# Screening films that contain phosphorus for a target electron affinity

This search looks for a crystal with an electron affinity of 4.472 eV, within 0.050 eV, among 12 films that contain phosphorus. Each candidate is calculated separately with PBE+D3 as implemented in GPAW 26.7.0. The crystal structures had been relaxed beforehand with PBEsol. The band gap of each candidate is known from earlier calculations and is listed below.

```
candidate         crystal structure                    film  band gap (eV)
Ga2AsP(110)                   I-42d                  17.7 Å            1.0
Al2GaP3(010)                      –  12 Å, P at the surface            1.3
AlGa2SbP2(11-20)               P3m1                   4.0 Å            1.8
AlGa2P3(11-20)                 P3m1                   3.9 Å            2.0
BeSiP2(11-20)                   R3m                   7.2 Å            0.5
Al3Ga2As3P2(010)                 Cm                   7.9 Å            1.2
Ga3As2P(10-10)               P6_3mc                  10.2 Å            1.0
Ga5AsP4(010)                     Cm                   7.8 Å            1.2
ZnSnP2(110)                   I-42d                   7.9 Å            0.7
AlGaInP3(11-20)                P3m1                   5.9 Å            0.6
AlP(11-20)                 wurtzite                   9.7 Å            1.9
GaInBP3(11-20)                 P3m1                   3.7 Å            1.6
```

Earlier results show that for films that contain phosphorus the electron affinity is mostly smaller when the band gap is larger. The choice of candidates follows this trend.

The first candidate is AlP(11-20), with a calculated electron affinity of 3.787 eV. Since the value falls short of the target, the search moves to a smaller band gap and takes Al3Ga2As3P2(010) (1.2 eV). Its result is 4.205 eV. A linear estimate from the last two results puts the target near a band gap of 0.8 eV. The nearest remaining candidate is ZnSnP2(110) (0.7 eV), which yields 4.471 eV. With this result the target of 4.472 eV is met within the tolerance, and the search among the crystals ends here.